Among 13 crystals that contain molybdenum, find one with a mean nearest-neighbour distance of 2.70 Å to within 0.03 Å. Each candidate needs its own PBEsol calculation in ABINIT. The mean atomic mass is already known for every candidate. It is listed below.

| candidate | structure | mean atomic mass (u) |
|---|---|---|
| NbMo3 | Fm-3m | 95.19 |
| SrMoSnO6 | P312 | 44.25 |
| MoSe2 | Pa-3 | 84.63 |
| TaNbMo2C2 | P3m1 | 81.63 |
| V3Mo5 | Im-3m | 79.07 |
| NiMo3 | Cu3Au type | 86.64 |
| VMoSi2C4 | P3m1 | 31.39 |
| TaAlMoC | P6_3mc | 78.97 |
| MoB2 | P6_3/mmc | 39.19 |
| V5Mo3 | P4/mmm | 67.82 |
| TaMoSi3Ge | Amm2 | 72.30 |
| Ag6Mo | Fm-3m | 106.17 |
| WMoSi3Ge | Amm2 | 72.78 |

We use a rule from earlier results for crystals that contain molybdenum. A higher mean atomic mass usually comes with a larger mean nearest-neighbour distance. This guides the choice.

Our first choice is VMoSi2C4. The calculation gives 1.90 Å. A higher mean atomic mass should bring the value up. So we try MoSe2, at 84.63 u. The result is 2.56 Å. Drawing a straight line through the last two results suggests a mean atomic mass of about 95.92 u. Next is NbMo3, which comes nearest with 95.19 u. It returns 2.74 Å. The last two results, joined by a straight line, point to a mean atomic mass of roughly 92.84 u. Next: NiMo3 (86.64 u), result 2.71 Å. That matches 2.70 Å. The search ends after four runs.